# A search among crystals that contain gallium for a chosen band gap

The task: among 12 crystals that contain gallium, find one with a band gap of 1.81 eV, within 0.20 eV. Each candidate is calculated in turn with HSE06@PBE in GPAW. Before these calculations, the crystal structures had been relaxed with another method, r2SCAN.

The table lists the known mean atomic mass of each candidate:

| candidate | structure | mean atomic mass (u) |
|---|---|---|
| GaHO2 | Pmn2_1 | 25.7 |
| YAlGa2N4 | I-4 | 38.9 |
| Ga3AlAs4 | P3m1 | 67.0 |
| AlGaAsP | P3m1 | 50.7 |
| Al5GaSbAs3P2 | Cm | 51.1 |
| Ga3InN4 | I-42m | 47.5 |
| Al6GaSbAs6 | Cm | 57.4 |
| AlGaIn6N8 | P3m1 | 56.1 |
| Al3GaIn2Sb5As | Cm | 88.7 |
| AlGa3Sb4 | Amm2 | 90.4 |
| Ga4InP5 | Cm | 54.9 |
| GaF3 | R-3c | 31.7 |

We can use a trend here. Earlier results for crystals that contain gallium show that the band gap is mostly smaller where the mean atomic mass is higher. This points to the next candidate.

The search begins with GaHO2. It gives 5.09 eV. Above target, so the search turns to a higher mean atomic mass. Al6GaSbAs6 has 57.4 u and gives 1.72 eV. That is close enough to 1.81 eV. The search ends after two runs.